### Ga4BiSb3 (P-43m): finding the biaxial strain in the (001) plane that gives the wanted density

At what biaxial strain in the (001) plane does the density of Ga4BiSb3 (P-43m) reach 5.640 g/cm³, within 0.007 g/cm³? We answer this with PBE calculations in VASP. Keep the available settings in mind. They are 0, +0.8, +1.6 and +2.4 %, and nothing in between.

We start at +2.4 %. The result is 5.596 g/cm³.

With the value too low, we look to what we know: stretching a crystal usually lowers its density. This points to +1.6 %, which gives 5.643 g/cm³.

That falls within the tolerance. We are done after two runs.

If we interpolate between the runs, the value hits exactly 5.640 g/cm³ at about +1.651 %.